Searching crystals that contain carbon for a chosen density

Here are 11 crystals that contain carbon. We want one whose density comes to 7.324 g/cm³, within 0.300 g/cm³. Candidates are calculated one after another with PBEsol in GPAW. We already know the mean atomic mass of all candidates. Here it is:

| candidate | structure | mean atomic mass (u) |
|---|---|---|
| Si3Ge4Sn3C2 | Pmm2 | 62.91 |
| Si3Sn2C3 | Cm | 44.71 |
| Pb7C | Amm2 | 182.80 |
| Mg4GeC | P4/mmm | 30.31 |
| NbSbCS | Imm2 | 64.68 |
| ZrTaCN | P4/mmm | 74.55 |
| Si8GeC7 | Pm | 23.84 |
| Si4Ge5Sn3C4 | Cm | 54.98 |
| Ti4Ta2CrAlC4 | P-6m2 | 56.70 |
| NaAsCO | R3m | 31.48 |
| NbCr4MoC6 | P-6m2 | 39.08 |

For crystals that contain carbon, the mean atomic mass and the density tend to rise together. Earlier results show that a higher mean atomic mass mostly means a higher density. The search follows that hint. The first candidate is NaAsCO. Its density comes out at 1.732 g/cm³. The result falls short. We turn to a crystal with a higher mean atomic mass: ZrTaCN, at 74.55 u. Its result is 10.846 g/cm³. The last two results define a straight line. It reaches the target at a mean atomic mass of roughly 57.91 u. Ti4Ta2CrAlC4, at 56.70 u, is the nearest candidate left, and it gives 7.529 g/cm³. That makes this crystal the answer. It took three runs to find it.